Search among crystals that contain nitrogen for a set elastic constant C11

Which of these 15 crystals that contain nitrogen has an elastic constant C11 of 102.4 GPa, within 20.0 GPa? We calculate the elastic constant C11 one candidate at a time, using PBEsol in the unnamed plane-wave code.

Earlier runs already give the formation energy for all candidates. See the table.

```
candidate,formation energy (eV/atom)
HfTi3N4 (Pm-3m),-1.878
NbMo2N3 (I4/mmm),-0.557
ZrSi2N3 (P-3m1),-0.736
Sn3N4 (I-43d),0.232
Nb2AlN (P6_3/mmc),-0.826
La3ScN (Pm-3m),-0.526
Zr4Al2CN (P-3m1),-0.960
Al3GaIn2N6 (P3m1),-0.738
YSc2Ga2N5 (R-3m),-1.187
WMo7N8 (P3m1),-0.581
ZrHfN2 (P4/nmm),-1.905
Ti2MoN3 (I4/mmm),-1.382
TaNb2CN2 (P3m1),-1.000
Al2In4PN5 (P3m1),-0.247
TiV2MoN4 (P3m1),-1.199
```

Earlier results for crystals that contain nitrogen show that a higher formation energy mostly goes with a lower elastic constant C11. This guides the choice.

Start: Nb2AlN, with an elastic constant C11 of 331.1 GPa. Above target. Next candidate: Al2In4PN5, whose formation energy is higher at -0.247 eV/atom. Result: 198.6 GPa. A linear estimate puts the target at about 0.173 eV/atom in formation energy. The nearest candidate left is Sn3N4, with 0.232 eV/atom. Result: 98.0 GPa. This is the crystal that was looked for. The search ends after three runs.